Sought: the biaxial strain in the (001) plane at which the Fermi velocity of MgAg3 (Cu3Au type) reaches 12.793 ×10⁵ m/s, within 0.030 ×10⁵ m/s. This is answered by calculations with TPSS in VASP 6.6.1. The available settings are limited to 0, +0.5, +1 and +1.5 %.

At +0.5 %, the first result is 12.652 ×10⁵ m/s. This lies below the target. For a second point, the run at +1.5 % gives 12.238 ×10⁵ m/s. A straight line through the two latest results meets the target at about +0.16 %. The setting 0 % is taken as nearest and gives 12.774 ×10⁵ m/s. The target is reached within the tolerance, and the search is stopped.

The runs are collected in the following table, in the order in which they were carried out.

```
strain (%)  mean Fermi velocity (×10⁵ m/s)
0.5                                 12.652
1.5                                 12.238
0                                   12.774
```